### Crystals of space group I4/mcm screened for a target maximum zone-centre phonon frequency without LO shift

Among 11 crystals of space group I4/mcm, the task is to find one with a maximum zone-centre phonon frequency without LO shift of 194.15 cm⁻¹, within 30.00 cm⁻¹. The maximum zone-centre phonon frequency without LO shift is calculated with MACE-MPA-0 in MACE 0.3.16, one candidate at a time.

Previous calculations provide the volume per atom for all candidates, summarised here.

<table>
<tr><th>candidate</th><th>volume per atom (Å³)</th></tr>
<tr><td>In2Ni</td><td>18.9</td></tr>
<tr><td>VCdO3</td><td>11.3</td></tr>
<tr><td>LuBiO3</td><td>15.7</td></tr>
<tr><td>Zr2Cu</td><td>19.4</td></tr>
<tr><td>NiMo2</td><td>13.9</td></tr>
<tr><td>AlInO3</td><td>10.2</td></tr>
<tr><td>GaInS3</td><td>20.5</td></tr>
<tr><td>YScO3</td><td>12.7</td></tr>
<tr><td>Th2GaH4</td><td>13.4</td></tr>
<tr><td>Ga2Ge</td><td>19.9</td></tr>
<tr><td>Zr2Ga</td><td>20.3</td></tr>
</table>

The selection is guided by a trend seen in earlier results for crystals of space group I4/mcm: a larger volume per atom mostly comes with a lower maximum zone-centre phonon frequency without LO shift. The search begins with Zr2Ga. Its maximum zone-centre phonon frequency without LO shift is 161.06 cm⁻¹. This is too low, so the next candidate has a smaller volume per atom: Ga2Ge, whose volume per atom is 19.9 Å³. It gives 143.63 cm⁻¹. Against expectation, Ga2Ge lies further from the target. The volume per atom alone does not decide the outcome, so the search goes on. Since the value is too low, the next choice is Zr2Cu, with a smaller volume per atom of 19.4 Å³. The result is 184.11 cm⁻¹. With this result, the search for a crystal near 194.15 cm⁻¹ is complete.